Search among crystals that contain oxygen for a target minimum direct gap

This section records a search among 12 crystals that contain oxygen for one with a minimum direct gap of 3.3 eV, within 0.1 eV. Each candidate was calculated in turn with LDA in Quantum ESPRESSO 7.5. The table below lists the mean nearest-neighbour distance of each candidate, taken from earlier calculations.

\begin{tabular}{lrr}
\hline
candidate & structure & mean nearest-neighbour distance (Å) \\
\hline
Li2NbBiO6 & R3 & 1.9966 \\
Li8SnO6 & P6\_3cm & 1.9104 \\
TiO2 & Pnma & 1.8106 \\
La2ScAlO6 & P4/mmm & 2.0521 \\
AlGaO3 & R3c & 1.8699 \\
K2SeO & P6\_3mc & 2.3405 \\
SiO2 & P4\_12\_12 & 1.6097 \\
Sr2MgWO6 & I4/m & 2.0496 \\
ZrGe2SnO6 & P4/mmm & 2.1637 \\
SrCaTi2O6 & P4/mmm & 2.0737 \\
GaBO3 & R-3c & 1.4932 \\
Ti2SiGeO8 & Imm2 & 1.8238 \\
\hline
\end{tabular}

For crystals that contain oxygen, earlier results indicate that a larger mean nearest-neighbour distance mostly goes with a smaller value of minimum direct gap, and I chose the candidates with this in mind.

I started with ZrGe2SnO6, which gives 1.7 eV. That is too low, so I turned next to a crystal with a smaller mean nearest-neighbour distance: Li8SnO6, whose mean nearest-neighbour distance is 1.9104 Å. It gives 2.5 eV. The linear estimate from the last two results is a mean nearest-neighbour distance of about 1.6571 Å. Among the remaining crystals, SiO2 with 1.6097 Å is nearest, and its result is 5.6 eV. A straight line through the last two results puts the target at a mean nearest-neighbour distance of about 1.8328 Å. Of the remaining candidates, Ti2SiGeO8 comes nearest, at 1.8238 Å. It gives 1.4 eV. A straight line through the last two results puts the target at a mean nearest-neighbour distance of about 1.7269 Å. Of the remaining candidates, TiO2 comes closest (1.8106 Å), and it gives 3.3 eV. I therefore take this crystal as the answer to the search, after five runs in total.